Search over biaxial strain in the (110) plane for a target band gap in LiMg6InO8 (P4/mmm)

At which biaxial strain in the (110) plane does the band gap of LiMg6InO8 (P4/mmm) come to 2.97 eV, within 0.01 eV? The question was answered with LAK calculations carried out in VASP 6.6.1. Before these calculations, all structures were relaxed with PBE. Runs are available at -0.75, 0, +0.75 and +1.5 % and at no other settings, which means the setting in question can only be one of these.

The search begins at 0 %, where the result is 3.13 eV.

Being too high, this value calls for a second run to settle the direction, made at −0.75 % and giving 3.19 eV.

Drawing a straight line through the two most recent points puts the target at roughly +2.00 %, and the run at +1.5 %, the nearest available setting, yields 2.98 eV.

This satisfies the tolerance, and the search is complete.